Using GPAW with PBEsol, the minimum direct gap was computed candidate by candidate to find which of 12 crystals that contain sodium comes to 6.22 eV within 0.20 eV. For reference, the table below lists the formation energy of all candidates, taken from earlier calculations.

```
candidate           formation energy (eV/atom)
NaBiSe2 (R3m)                            -0.51
NaInPI (R3m)                             -0.58
NaTaN2 (R-3m)                            -0.99
NaHfTiBiO6 (F-43m)                       -2.45
Cs2NaYCl6 (Fm-3m)                        -2.22
CsNaGeH6 (F-43m)                          0.02
Cs2NaGaF6 (Fm-3m)                        -2.82
K4NaCl5 (I4/m)                           -1.96
RbK3Na4Se4 (P-43m)                       -1.00
NaY3TeSeS3 (P-6)                         -1.35
Na2ScInF6 (Fm-3m)                        -2.80
NaAgB2H8 (P3m1)                          -0.09
```

The choice of candidates was guided by earlier results for crystals that contain sodium, in which those with a higher formation energy mostly show a smaller minimum direct gap.

1. For Na2ScInF6, the first candidate, the result is 2.41 eV.
2. Since the value is below the target, the next choice is Cs2NaGaF6, whose formation energy is lower at -2.82 eV/atom. The result is 6.09 eV.

This crystal is therefore the one sought, and the search ends here.